# Finding the share of Si replaced by C that gives Si (diamond) the wanted lattice parameter a

We want the share of Si replaced by C that brings the lattice parameter a of Si (diamond) to 3.64 Å, allowing 0.10 Å either way. Calculations with PET-OMat-S in UPET settle this. The settings we can compute are limited to 0, 37.5, 62.5 and 100 %.

At 0 %, the first run gives 5.47 Å. A first run at the outermost setting gave a value that was too high. The only way to go from there is toward the other end, so we tried 37.5 % next and got 4.67 Å. Following a straight line through the last two runs, the target falls at about 86 %. So the next run is at 100 %, the nearest available setting, giving 3.57 Å. With that, the result is within the tolerance and the search is done.